# Volume per atom of Sc4S3O3 (R32) as a function of share of S replaced by Se

The question is this. At what share of S replaced by Se does the volume per atom of Sc4S3O3 (R32) reach 17.503 Å³, within 0.070 Å³? We answer it with PBE calculations in VASP. Only a fixed set of settings is allowed: 0, 33.3, 66.7 and 100 %.

Run one, at 66.7 %, returns 17.038 Å³. The result lies below the target, and one run gives no direction. So we also run at 100 %, which gives 17.495 Å³. That lies within the tolerance. The search is complete after two runs.